# Determination of the share of Ba replaced by Sr that gives Ba2ScNbO6 (P4/mmm) a specified band gap

The objective is a band gap of 0.84 eV for Ba2ScNbO6 (P4/mmm), to within 0.01 eV, by adjusting the share of Ba replaced by Sr. Each run is a PBE calculation in Quantum ESPRESSO. Calculations are available only at the following settings: 0, 25, 50, 75 and 100 %.

The first run, at 50 %, gives 0.75 eV.

This is below the target. As a single run does not show in which direction to move, a second run is made at 75 %. It gives 0.80 eV.

A straight line through the last two runs reaches the target at about 95 %. The nearest available setting is 100 %, which gives 0.84 eV.

The result is close enough to the target, and the search stops after three runs.